We determine the share of Ca replaced by Pb at which the lattice parameter a of CaF2 (fluorite) reaches 5.43 Å, within 0.02 Å, using PBEsol calculations in the unnamed code. Calculations are available only at 0, 25, 50, 75 and 100 %.

The first run, at 100 %, gives 5.90 Å. Because the first run, at the end of the range, produced a value above the target, the search continued on the only side left. The run at 50 % gave 5.67 Å. The direction was correct but the step too small. The run at 25 %, beyond the last one, yields 5.55 Å.

The last step moved in the right direction but not far enough, so the next run is at 0 %, further on. It gives 5.42 Å. With this, the search for 5.43 Å is complete after four runs. An interpolation between the runs puts the setting for exactly 5.43 Å at about 1.9 %.